## Adjustment of biaxial strain in the (0001) plane to reach a specified density for Ni3TeO6 (R3)

For Ni3TeO6 (R3), the biaxial strain in the (0001) plane yielding a density of 6.57 g/cm³ to within 0.01 g/cm³ is sought. PBEsol calculations with VASP are used for this purpose. The search was confined to the discrete settings -3, -2, -1 and 0 %.

At 0 %, a value of 6.51 g/cm³ is obtained.

-1 % was tried next, because the value so far was too low and stretching a crystal usually lowers its density. It gave 6.57 g/cm³. The target of 6.57 g/cm³ is thus met within the tolerance, and no further runs were required.